At which strain along [001] under uniaxial stress does the volume per atom of CuSbS2 (Pnma) come to 21.16 Å³, within 0.01 Å³? This is determined here by calculations with PET-OMat-S, carried out in UPET. Runs can be performed at -0.5, 0, +0.5 and +1 %, and at no settings in between.

The search begins at +0.5 %, with a result of 21.26 Å³.

At this point the result is too high. It is known that stretching a crystal usually gives it more volume. This points the search toward -0.5 %, where the value is 21.16 Å³. Since this falls within the tolerance, the search is finished.